# Tuning the band gap of YScN2 (P4/mmm) through the thickness of a film with (110) faces

The band gap of YScN2 (P4/mmm) is to be brought to 1.058 eV, within 0.020 eV, by choice of the thickness of a film with (110) faces. Runs at several settings are calculated with HSE06 in VASP 6.6.1. The crystal structures had been relaxed with PBE before these calculations. Runs may be carried out at 4.7, 7.1, 9.5 and 11.8 Å, and at no other settings.

First, 4.7 Å is tried. This gives 1.465 eV. Too high a value was returned by the first run, made at an extreme setting. This left settings on a single side, of which 9.5 Å was taken next. It gave 1.138 eV. The value moved toward the target without reaching it. Going further, to 11.8 Å, gives 1.071 eV. With this, the target of 1.058 eV is met within the tolerance, and the search is ended.